Selecting from crystals of space group P-4m2 that contain carbon by maximum zone-centre phonon frequency without LO shift

Which of 10 crystals of space group P-4m2 that contain carbon has a maximum zone-centre phonon frequency without LO shift of 604.5 cm⁻¹, within 10.0 cm⁻¹? To answer this, we calculate the maximum zone-centre phonon frequency without LO shift with PBE in the unnamed plane-wave code, one candidate at a time. For each candidate, the volume per atom is known from earlier calculations:

| candidate | volume per atom (Å³) |
|---|---|
| Sc2Co3Ru3C2 | 12.4 |
| GePb2C | 26.1 |
| Sc2Fe3Ru3C2 | 12.5 |
| TaSiC2 | 12.5 |
| Sc2Cu3Ru3C2 | 13.1 |
| TiSiC2 | 11.9 |
| NbSiC2 | 12.5 |
| GeSn2C | 22.6 |
| Sc2Pd3Ru3C2 | 14.0 |
| Sc2Ni3Ru3C2 | 12.6 |

For crystals of space group P-4m2 that contain carbon, a larger volume per atom has mostly gone together with a lower maximum zone-centre phonon frequency without LO shift in earlier results. We use this to decide which candidate to try. The search starts with Sc2Cu3Ru3C2, which gives 663.0 cm⁻¹. This is too high, so a crystal with a larger volume per atom comes next: Sc2Pd3Ru3C2, with 14.0 Å³. It gives 603.8 cm⁻¹. This crystal therefore meets the target, and the search stops after two runs.